## A search over strain along [110] under uniaxial stress for a target volume per atom in Li2AlRh (F-43m)

Aim of this experiment: find the strain along [110] under uniaxial stress that brings the volume per atom of Li2AlRh (F-43m) to 13.45 Å³ (tolerance 0.01 Å³). Method: r2SCAN, as implemented in VASP 6.6.1. No settings other than 0, +1.2, +2.4 and +3.6 % can be used for a run.

At +2.4 %, the first calculation gives 13.37 Å³.
Known from physics: stretching a crystal usually gives it more volume. With the current value too low, the search moves to +3.6 % and obtains 13.45 Å³.
The search ends at +3.6 %: the value 13.45 Å³ meets the target of 13.45 Å³, after two runs.